This study searches among 12 crystals that contain cobalt for one with a density of states near the Fermi level of 0.884 states/eV per atom, to within 0.040 states/eV per atom, calculating candidates one by one with PBE in CP2K. The mean nearest-neighbour distance of each candidate is already known from earlier calculations and is listed in the table below.

| candidate | structure | mean nearest-neighbour distance (Å) |
|---|---|---|
| TaCo2 | cubic Laves | 2.512 |
| TaCoRu2 | P4/mmm | 2.700 |
| CoNi2Sn6 | I4/mmm | 2.729 |
| CoNiRuSi6 | Imm2 | 2.341 |
| CoPtSiGe | Pm | 2.356 |
| NbAlCo2 | P4/mmm | 2.526 |
| CoGe | Pnma | 2.354 |
| CoSi | Pmmn | 2.347 |
| FeCo | Cmmm | 2.456 |
| TaNbCo6 | P4/mmm | 2.568 |
| FeCo | WC type | 2.499 |
| CoPdSi2 | P2_1 | 2.404 |

Previous work on crystals that contain cobalt indicates that a larger mean nearest-neighbour distance usually accompanies a higher density of states near the Fermi level. This relation helps decide which candidate to try next.

1. For TaCo2, the first candidate, the result is 1.618 states/eV per atom.
2. Since the last result is too high, CoNiRuSi6 is chosen next for its smaller mean nearest-neighbour distance of 2.341 Å. The calculation gives 0.385 states/eV per atom.
3. A straight line through the last two results puts the target at a mean nearest-neighbour distance of about 2.410 Å. Of the candidates left, CoPdSi2 (2.404 Å) comes nearest, and it gave 0.445 states/eV per atom.
4. The value is below the target. The next candidate therefore has a larger mean nearest-neighbour distance: FeCo (WC type), at 2.499 Å, gives 1.391 states/eV per atom.
5. Joining the last two results with a straight line points to a mean nearest-neighbour distance of about 2.448 Å. Among those still untried, FeCo (Cmmm) (2.456 Å) is nearest, and its result is 0.751 states/eV per atom.

The closest that any computed crystal came was 0.751 states/eV per atom, for FeCo (Cmmm). The earlier results and the search rule suggest that a crystal meeting the target of 0.884 states/eV per atom would have a mean nearest-neighbour distance between 2.456 Å and 2.499 Å. As no untried candidate lies between these two values, the search ends at this point with no crystal found.